### Finding the strain along [11-20] under uniaxial stress that gives BN (P-6m2) a chosen density

At what strain along [11-20] under uniaxial stress does BN (P-6m2) reach a density of 2.18 g/cm³, to within 0.01 g/cm³? Calculations with GFN1-xTB in tblite answer this. Any answer must be taken from the settings that can actually be run, which are -3, -1.5, 0, +1.5 and +3 %.

The search begins with a run at -1.5 %, giving 2.25 g/cm³.

The current value is too high. It is known that stretching a crystal usually lowers its density, so +1.5 % is the sensible next step. The run at +1.5 % gives 2.20 g/cm³.

On a straight line through the two most recent points, the target would be met at about +2.7 %. The closest available setting, +3 %, gives 2.18 g/cm³.

The result lies within the tolerance, which ends the search after three runs.